Finding the biaxial strain in the (110) plane that gives PbTiO3 (P4mm) a target electronic permittivity

We determine, through calculations with PBEsol in VASP, the biaxial strain in the (110) plane at which the electronic permittivity of PbTiO3 (P4mm) equals 7.110 within 0.020. Because the runs could be performed only at 0, +1, +2 and +3 %, the search for the wanted value is restricted to these settings.

We begin at +1 %, which yields 7.067. Since the value is too low and one point gives no direction, we try +2 % next, which yields 6.954. Reversing direction after the last step moved away from the target, a run at 0 % gives 7.189. Neither 0 % nor +1 % meets the target within the tolerance, even though these neighbouring settings give results on either side of 7.110. The smaller deviation belongs to +1 %, which gives 7.067, while a straight line between the two results reaches the target near +0.6 %.